# A crystal with a set volume per atom, chosen from crystals of space group I4_1/amd

The volume per atom of 10 crystals of space group I4_1/amd is calculated one by one with PET-MAD-S 1.6+D3(BJ) in UPET until one comes within 0.90 Å³ of 29.69 Å³.

For every candidate, the mean atomic mass is known in advance. The values are as follows.

```
candidate	mean atomic mass (u)
LaVO4	42.31
SrLi4N2	20.48
TeBr4	89.44
TeCl4	53.88
HfSiO4	45.10
AuCl	116.21
TiO2	26.62
AuBr	138.44
ScInN2	46.95
TeI4	127.04
```

The search is guided by earlier results for crystals of space group I4_1/amd, in which those with a higher mean atomic mass mostly also have a larger volume per atom.

For the first candidate, LaVO4, the calculated volume per atom is 15.03 Å³.

This is too low, so a crystal with a higher mean atomic mass is next: TeBr4, whose mean atomic mass is 89.44 u. It gives 34.05 Å³.

This is too high, so a crystal with a lower mean atomic mass is next: TeCl4, whose mean atomic mass is 53.88 u. It gives 29.46 Å³.

This matches the target of 29.69 Å³, so the search stops with this crystal.